## Choosing the biaxial strain in the (0001) plane at which Re (hcp) attains a required volume per atom

For Re (hcp), which biaxial strain in the (0001) plane gives a volume per atom of 14.993 Å³, within 0.020 Å³? We answer this with calculations in LAMMPS, using EAM. Runs are possible at -0.75, 0, +0.75 and +1.5 % and at no other settings.

At 0 %, the starting point, the result is 14.709 Å³. As things stand the result is too low. We know that stretching a crystal usually gives it more volume, and this points towards +1.5 %. That setting gives 14.995 Å³. Since this is close enough to 14.993 Å³, the search ends at this point.